**Reaching a target mean nearest-neighbour distance in HfTa2WC4 (R3m) by varying the biaxial strain in the (0001) plane**

Goal: a mean nearest-neighbour distance of 2.217 Å for HfTa2WC4 (R3m), within 0.001 Å, by choosing the biaxial strain in the (0001) plane. Method: MACE-MPA-0, run in MACE. Runs are available only at -3, -2, -1 and 0 %.

We begin at 0 %. The result is 2.225 Å.

So far the value is too high. We know that stretching a crystal usually moves its atoms apart. The search therefore moves to -1 %. The result is 2.217 Å. That result is close enough to the target of 2.217 Å. The search stops here.